## Reaching a target change in volume per atom in TiIr3 (Cu3Au type) by adjusting the pressure

The question is at which pressure the change in volume per atom of TiIr3 (Cu3Au type) reaches -2.1 %, within 0.1 %. Calculations with HISS in the unnamed plane-wave code are used to answer it. Runs can be carried out at 2, 4, 6 and 8 GPa, and at no other setting.

The first setting tried is 4 GPa. It gives -1.1 %.

The value so far exceeds the target. To find the direction, a second run is made at 8 GPa, which gives -2.1 %. This meets the target of -2.1 % within the tolerance. Two runs were needed in total.